The following question is considered: which of 16 crystals of space group C2/m has a formation energy of -1.12 eV/atom, within 0.10 eV/atom? The formation energy is obtained with PBEsol in VASP 6.6.1, one candidate after another. Earlier calculations provide the mean nearest-neighbour distance for every candidate. These values are collected in the following table.

| candidate | mean nearest-neighbour distance (Å) |
|---|---|
| SiGe2Sn3N6 | 1.9914 |
| NiCuO2 | 1.8450 |
| Co7Rh | 2.4465 |
| TaAsP | 2.5337 |
| In2BiSbSe4 | 2.9512 |
| BaW2O6 | 1.9933 |
| InCuF4 | 2.0447 |
| Ti2NbN3 | 2.1132 |
| Hf4SnO10 | 2.1712 |
| LiNiO2 | 1.9431 |
| LaYSi2O7 | 1.7578 |
| Sb2S5 | 2.4255 |
| TiTa5C6 | 2.1928 |
| TaFeSi2Pb2 | 2.6591 |
| WMo3N4 | 2.1582 |
| Ta2Nb3N5 | 2.1610 |

Earlier results for crystals of space group C2/m show that those with a larger mean nearest-neighbour distance mostly have a higher formation energy. This is used to guide the choice of candidates. As the first candidate, Ti2NbN3 is taken. Its formation energy comes out as -1.71 eV/atom. To raise the result, a crystal with a larger mean nearest-neighbour distance is required, and TiTa5C6, with 2.1928 Å, is selected. It gives -0.74 eV/atom. If the last two results are joined by a straight line, the target corresponds to a mean nearest-neighbour distance of about 2.1616 Å. Among the remaining crystals, Ta2Nb3N5, at 2.1610 Å, lies nearest. It yields -1.17 eV/atom. For Ta2Nb3N5, a value of -1.17 eV/atom is found, which lies within the tolerance, and the search ends after three runs.